# Search for a target band gap among crystals of space group Pm

Calculations with PBE in the unnamed code, made for one candidate at a time, are used to identify which of 10 crystals of space group Pm has a band gap of 1.45 eV, within 0.09 eV. For each candidate, the formation energy is known from earlier calculations and is given here.

```
candidate     formation energy (eV/atom)
Zr3TiAl3Sn                         -0.41
ZrSi2N4                            -0.97
Zn7CdTeSe3S4                       -0.68
GaIn2BP4                           -0.07
Ni6Pt2Si7Ge                        -0.51
LaGd3O6                            -3.40
TaSi3Ge2C2                          0.10
Si6GeSn2PbC6                        0.29
Ga4In4AsP7                         -0.31
Co2PdPtSi3Ge                       -0.52
```

For crystals of space group Pm, earlier results indicate that the band gap is mostly smaller where the formation energy is higher. This trend guides the choice.

1. Calculation begins with TaSi3Ge2C2, which gives 0.00 eV.
2. The value is below the target. Moving to a lower formation energy, the search turns to ZrSi2N4 (-0.97 eV/atom), which gives 2.14 eV.
3. From a straight line through the two latest points, a formation energy of about -0.62 eV/atom is expected to meet the target. Next comes Zn7CdTeSe3S4, whose formation energy of -0.68 eV/atom is the closest available, with a result of 0.59 eV.

The search ended without a match. Based on the results gathered and the rule that guided the search, the wanted crystal was expected to have a formation energy between -0.97 eV/atom and -0.68 eV/atom, yet none of the untried candidates fell within that range. The closest result was that of ZrSi2N4, at 2.14 eV.